**The strain along [0001] under uniaxial stress at which SiC (R3m) attains a given band gap**

To determine the strain along [0001] under uniaxial stress at which SiC (R3m) attains a band gap of 2.241 eV, within 0.010 eV, a series of r2SCAN calculations was carried out in the unnamed code. The crystal structures used in these calculations had previously been relaxed with PBEsol. Only the settings 0, +1.5, +3 and +4.5 % can be examined, as the runs are restricted to these values.

The value obtained at +1.5 %, the starting point, is 2.319 eV. The result lies above the target. To find out which way to go, a further run at +4.5 % was performed, which gives 2.151 eV.

A straight line through the last two results reaches the target at about +2.9 %. The nearest available setting is +3 %, which gives 2.237 eV. That result falls within the tolerance, which brought the search to an end.